The question is at which biaxial strain in the (001) plane the density of Cu3Ag3Sn2 (Pm) reaches 9.850 g/cm³, to within 0.005 g/cm³. Calculations with UPET at the PET-OMAD-S level are used to answer it. Calculations are, however, available only at -3, -2, -1 and 0 %, so the answer must be drawn from these settings alone.

At 0 %, the calculation yields 9.744 g/cm³. Because stretching a crystal usually lowers its density, a value that is too low indicates which side of the range to explore. The next run, at -2 %, yields 9.831 g/cm³.

The change was in the right sense but too small, and -3 %, beyond the last setting, is tried next. This yields 9.853 g/cm³. This agrees with the target of 9.850 g/cm³ to within the tolerance, and the search ends after three runs. By interpolation, the setting that gives precisely 9.850 g/cm³ is about -2.86 %.